### Finding the share of Cd replaced by Zn that gives CdO (rock salt) a chosen mean nearest-neighbour distance

This protocol describes a search for the share of Cd replaced by Zn at which the mean nearest-neighbour distance of CdO (rock salt) equals 2.348 Å within 0.010 Å. All runs use PBE in VASP 6.6.1. No settings other than 0, 25, 50, 75 and 100 % can be used for a run.

At 0 %, the first calculation gives 2.391 Å. Because the opening run was made at an extreme setting and already gave a value that is too high, the search can only move in one direction. We continue with 25 %, which yields 2.348 Å. The result is within the tolerance, which completes the search. In total we made two runs.